Using VASP 6.6.1 and PBEsol, we search for the strain along [100] under uniaxial stress at which NaMgF3 (Pnma) reaches a band gap of 6.76 eV within 0.01 eV. Calculations are available only at the following settings: 0, +1.5, +3 and +4.5 %.

At +4.5 %, the first result is 6.70 eV.

Since the opening run sat at an end of the available settings and fell short of the target, the search can move in one direction only. The next candidate is +3 %, which yields 6.76 eV.

Here the result meets the target within the tolerance, and the search is complete after two runs.